The aim here is to find the thickness of a film with (010) faces at which the mean nearest-neighbour distance of CaF2 (Pmc2_1) reaches 2.270 Å within 0.002 Å, using PBE calculations in VASP. Runs are available at 4.2, 8.3, 12.5 and 16.7 Å and at no other settings, which means the setting in question can only be one of these.

Starting at 4.2 Å, the calculation gives 2.199 Å. With the first run placed at an extreme setting and its result too low, the remaining choices all lay on one side of it. The search therefore continued with 8.3 Å, and the result there was 2.242 Å. The change went the right way but fell short, and a run further along, at 12.5 Å, yields 2.264 Å. Since the step was in the right direction yet too small, the next setting, 16.7 Å, lies further on. It gives 2.270 Å. That is close enough to 2.270 Å to fall within the tolerance, and no further runs were needed.

The table below lists every run described above, in the order in which it was carried out.

| thickness (Å) | mean nearest-neighbour distance (Å) |
|---|---|
| 4.2 | 2.199 |
| 8.3 | 2.242 |
| 12.5 | 2.264 |
| 16.7 | 2.270 |